Task: among 16 crystals of three elements, find one with a minimum direct gap of 5.43 eV, within 0.10 eV. The minimum direct gap is calculated one candidate at a time with r2SCANh in the unnamed plane-wave code. Geometries were taken from PBE relaxations done before these calculations.

For all candidates, the mean atomic mass is available beforehand:

```
candidate,structure,mean atomic mass (u)
GaAlP2,Cm,39.66
PbZrO3,I4/m,69.28
ZnSnO3,R3c,46.42
Zr3TiO8,I-42m,37.46
TaAlO4,Cmc2_1,45.32
HfPbO3,I4/m,86.74
PbTiO3,I4/m,60.61
Sr3SiSe,P3m1,73.98
PdSeS,Pca2_1,72.48
ZnSnO3,Pnma,46.42
GaInAs2,R3m,83.60
ScGaN2,R-3m,35.67
ScInN2,R-3m,46.95
MgGeO3,R-3,28.99
ZrTi3O8,C222,30.23
NaLiTe,P4/nmm,52.51
```

For crystals of three elements, a higher mean atomic mass has mostly come with a smaller minimum direct gap in earlier results, and the choice uses this.

1. The first candidate is Zr3TiO8. Its minimum direct gap comes out as 4.84 eV.
2. Below target, so MgGeO3 is chosen for its lower mean atomic mass of 28.99 u. It yields 5.38 eV.

This is the crystal that was looked for.